Target: a volume per atom of 12.223 Å³ for TaNbCo6 (P4/mmm), to within 0.006 Å³. Variable: strain along [001] under uniaxial stress. Calculations: MACE-MPA-0, MACE. Calculations are available only at 0, +0.8, +1.6 and +2.4 %.

Run 1: 0 %, result 12.180 Å³.

The result is too low. The next setting, +1.6 %, was taken on the side indicated by the fact that stretching a crystal usually gives it more volume. It gave 12.240 Å³.

A straight line through the last two results puts the target near +1.15 %. At +0.8 %, the nearest setting available, the value is 12.210 Å³.

The target 12.223 Å³ lies between the results for +0.8 % and +1.6 %, which are adjacent settings. Neither is within the tolerance. Of the two, +0.8 % is closer (12.210 Å³). A straight line between them gives about +1.15 % for the target.